At which biaxial strain in the (001) plane does the volume per atom of WMo2TeO12 (Cm) reach 13.77 Å³? We allow a tolerance of 0.01 Å³ and find the answer with PET-MAD-S 1.6 calculations in UPET. Only the following settings are open to us for calculations: -1.5, -1, -0.5 and 0 %. Any answer must come from one of these.

The search starts at 0 %, where the result is 13.87 Å³. Let us use what we know from physics. The current value is too high, and stretching a crystal usually gives it more volume. That points us toward -1 %, and the calculation gives 13.67 Å³. If we draw a straight line through the last two results, it meets the target at roughly -0.50 %. We take the closest available setting, -0.5 %, and get 13.77 Å³. This is within the tolerance, so we stop. In total the search needed three runs.